To find the share of Cd replaced by Ag at which Cd (fcc) attains a lattice parameter a of 4.04 Å, within 0.02 Å, we performed a series of PBEsol calculations with VASP. Since runs are possible only at 0, 12.5, 75 and 100 %, the answer is restricted to these values.

We began at 75 %, where the calculation yields 4.11 Å. This value is too high, and since a single run does not show in which direction to proceed, a second calculation was performed at 12.5 %, giving 4.32 Å. The straight line defined by the last two results crosses the target at approximately 96 %, so the next run was made at 100 %, the nearest available setting. It yields 4.05 Å. This value lies within the tolerance, so the search was complete after three runs.